The aim of this search is to find which of 12 crystals that contain indium has an effective hole mass of 0.42 mₑ, within 0.04 mₑ. The effective hole mass is calculated for one candidate at a time with r2SCAN in the unnamed plane-wave code.

The band gap of each candidate is known from earlier calculations and is listed below.

\begin{tabular}{lrr}
\hline
candidate & structure & band gap (eV) \\
\hline
Ga4In4As7P & Pm & 0.43 \\
AlGa2In2P5 & I-4m2 & 1.80 \\
ScAl2In3N6 & P31m & 1.71 \\
AlGa2In3N6 & Cm & 1.06 \\
GaIn6P7 & R3m & 0.85 \\
Zn3AlInO6 & R3m & 1.87 \\
AlGaInSb3 & Cm & 0.68 \\
AlGaIn2Se6 & Cm & 0.95 \\
AlInCd2O5 & P6\_3/mmc & 0.76 \\
AlGa2In3As3P3 & P31c & 0.63 \\
In3As2P & Imm2 & 0.37 \\
Sc2AlInN4 & Pmmm & 1.28 \\
\hline
\end{tabular}

Within crystals that contain indium, earlier results suggest that the effective hole mass is mostly larger where the band gap is larger. The candidates are chosen with this in mind.

The search started from ScAl2In3N6, for which the calculated effective hole mass is 0.62 mₑ. Because the result is too high, a candidate with a smaller band gap followed, namely Sc2AlInN4 with 1.28 eV. The calculated value is 0.40 mₑ. The result matches the target of 0.42 mₑ, so this is the crystal that was looked for.